**Choosing the biaxial strain in the (001) plane for a target Fermi velocity in NbH (I4/mmm)**

We want to know at what biaxial strain in the (001) plane the Fermi velocity of NbH (I4/mmm) comes to 5.26 ×10⁵ m/s, give or take 0.03 ×10⁵ m/s. To find out, we run PBEsol in FLEUR MaX-R8.1. Before running these calculations, we relaxed all structures with r2SCAN. The available settings are -1.5, -0.75, 0, +0.75 and +1.5 %. Nothing in between can be computed.

The first setting is -0.75 %, which gives 4.68 ×10⁵ m/s. The value is below the target, but from a single run we cannot tell the direction. A second run at -1.5 % gives 4.66 ×10⁵ m/s. We moved away from the target, so the next run is at +0.75 %, on the other side. It gives 4.99 ×10⁵ m/s. We moved in the right direction but are not there yet. The next run, further on at +1.5 %, gives 5.26 ×10⁵ m/s. That falls within the tolerance, so the search is finished.